## Adjustment of the density of In2SiGeO7 (Cm) by variation of biaxial strain in the (010) plane

This section determines the biaxial strain in the (010) plane required for In2SiGeO7 (Cm) to reach a density of 5.22 g/cm³ within 0.01 g/cm³. All runs were performed in VASP at the PBE level. Runs can be carried out at -2.4, -1.2, 0, +1.2 and +2.4 % and at no other settings.

The search was started at +1.2 %, where a value of 5.11 g/cm³ was obtained. It is known that stretching a crystal usually lowers its density. Because the current value is too low, 0 % was chosen next, and it yielded 5.17 g/cm³. From a straight line through the last two points, the target is expected at approximately -1.0 %, so the nearest available setting, -1.2 %, was used next, giving 5.22 g/cm³. The target of 5.22 g/cm³ is thereby met within the tolerance, and the search was stopped.